Here the question is which of 15 crystals that contain platinum gives a maximum zone-centre phonon frequency without LO shift of 194.70 cm⁻¹. A deviation of 6.00 cm⁻¹ is allowed. The maximum zone-centre phonon frequency without LO shift is calculated candidate by candidate, using PET-OMat-S+D3(BJ) in UPET. The table lists the mean atomic mass of each candidate. These values are already known.

```
candidate       structure  mean atomic mass (u)
HfPtSi       half-Heusler                133.89
ZrPtSi       half-Heusler                104.80
PtSnSe2S2              Pm                 89.31
PtS2            CdI2 type                 86.40
TiPtSi       half-Heusler                 90.34
Hf2InPt2Sb          I-42d                163.95
PtSnSe2S2            C2/m                 89.31
Ti2NiPtSi2         Pmc2_1                 67.61
Ti3Pt3SiGe2         I-4m2                100.24
CsPt2Te3             R-3m                150.98
PtSn2SeS5            P3m1                 74.64
Pt3SnS8             P-3m1                 80.04
Pt2SnS6             P-3m1                 77.91
Pt4SeS7              P3m1                 90.31
Zr2Pt2SiGe            R3m                112.22
```

Earlier results cover crystals that contain platinum. In them, the maximum zone-centre phonon frequency without LO shift is mostly lower where the mean atomic mass is higher. This helps decide which candidate to try. The search begins with Ti3Pt3SiGe2. The maximum zone-centre phonon frequency without LO shift is 344.19 cm⁻¹. Too high. The next candidate needs a higher mean atomic mass. That is Hf2InPt2Sb, at 163.95 u. Its result is 196.09 cm⁻¹. The search ends here. This crystal is the one sought.